For GaAs (zinc blende), which biaxial strain in the (110) plane gives a minimum direct gap of 0.98 eV within 0.02 eV? Calculations with HSE06 in VASP 6.6.1 decide. Structures: relaxed with r2SCAN before these calculations. Runs can be made only at -1, 0, +1 and +2 %.

First run, at 0 %: 1.39 eV. The value is too high. One run does not give the direction, so a second run follows at +1 %: 1.19 eV. Estimate (straight line, last two runs): +2.0 %. Available setting closest to it: +2 %, with 0.98 eV. The target is 0.98 eV, and this result is within the tolerance. Total: three runs.